## Finding the biaxial strain in the (001) plane that gives Ta5Ge3 (I4/mcm) the wanted mean nearest-neighbour distance

We look for the biaxial strain in the (001) plane at which Ta5Ge3 (I4/mcm) has a mean nearest-neighbour distance of 2.638 Å, within 0.001 Å, and run r2SCAN calculations in VASP to find it. Only -1, -0.5, 0, +0.5 and +1 % are available as settings for the runs.

At 0 %, the first calculation yields 2.631 Å.

The current value is too low. Physics tells us that stretching a crystal usually moves its atoms apart. On that basis we pick +0.5 % next and get 2.638 Å. With this result inside the tolerance, the search is complete.